# The density of KYGa2Sb2 (Pmm2) as a function of pressure

We want to find the pressure at which the density of KYGa2Sb2 (Pmm2) comes to 4.88 g/cm³, to within 0.05 g/cm³, and use PBE calculations in VASP for this purpose. It is worth keeping in mind that the runs are limited to a fixed set of settings, namely 0, 1.5, 3 and 4.5 GPa.

The first run, at 0 GPa, gives 4.78 g/cm³.
As pressure raises the density, and the present value is too low, the search moves towards 1.5 GPa. With this setting we obtain 5.05 g/cm³.
At this point the target of 4.88 g/cm³ is bracketed by the neighbouring settings 0 GPa and 1.5 GPa, yet both results still miss the tolerance. The closest result belongs to 0 GPa, namely 4.78 g/cm³. If we join the two results by a straight line, it crosses the target at about 0.6 GPa.